Among 12 crystals that contain barium, one with a formation energy of -0.45 eV/atom, within 0.10 eV/atom, is wanted. The calculations are done with r2SCAN in GPAW 26.7.0, candidate by candidate. We already have the mean atomic mass for all candidates, as listed below.

| candidate | mean atomic mass (u) |
|---|---|
| Ba2VInO6 (Fm-3m) | 53.6 |
| BaAu2O2 (I4_1/amd) | 112.7 |
| Ba2NbInO6 (Fm-3m) | 57.8 |
| Ba4As3 (I-43d) | 110.6 |
| BaCu4Pb3Te8 (I4mm) | 127.1 |
| BaCaHf2O6 (Pmm2) | 63.0 |
| BaSr2Pb3O9 (P4/mmm) | 71.9 |
| Ba3HfTi2O9 (Amm2) | 55.3 |
| BaGa2H2 (P-3m1) | 55.8 |
| Ba2NbSbO6 (Amm2) | 58.5 |
| BaScGeH (P-6m2) | 64.0 |
| BaCuO2 (Cmmm) | 58.2 |

Among crystals that contain barium, earlier results suggest that the formation energy is mostly higher when the mean atomic mass is higher. The search makes use of this trend.

We begin with BaSr2Pb3O9. Its formation energy comes out as -1.85 eV/atom. The value falls short of the target, so we go to a higher mean atomic mass. For Ba4As3 (mean atomic mass 110.6 u), the result is -1.29 eV/atom. Too low. The next choice is BaCu4Pb3Te8, with a higher mean atomic mass of 127.1 u, and it yields -0.41 eV/atom. This result meets the tolerance, so this crystal is the one we wanted.